For 12 crystals that contain zirconium, the task is to find one whose density equals 8.464 g/cm³ within 0.100 g/cm³, by calculating the density of single candidates in GPAW 26.7.0 with PBE.

The mean atomic mass is known for all candidates, as shown in the table.

```
candidate	mean atomic mass (u)
MgZr11Si8 (P4/m)	62.6
BaZrAl2O6 (R32)	37.9
ZrCo6Ge6 (P6/mmm)	67.7
Sr2ZrSnO6 (P4/mmm)	48.1
SrZrNi4Si4 (P4mm)	52.6
ZrAu4S4 (I-42m)	111.9
ZrNbPb2O6 (P4mm)	69.5
ZrB2 (P6/mmm)	37.6
MgZrIr6Si4 (P6/mmm)	115.1
ZrTaCoSi2 (I-4m2)	77.5
Zr2TiTaSi4 (Pm)	65.5
Zr4GaIn (P-6m2)	91.6
```

Earlier results for crystals that contain zirconium show that those with a higher mean atomic mass mostly have a higher density. This is used to guide the choice of candidates.

1. Starting with MgZrIr6Si4, a value of 11.979 g/cm³ was obtained.
2. As the last result is too high, ZrCo6Ge6, with a lower mean atomic mass (67.7 u), was calculated next and gave 8.451 g/cm³.

The target of 8.464 g/cm³ is thereby met within the tolerance, and this crystal is identified as the one sought.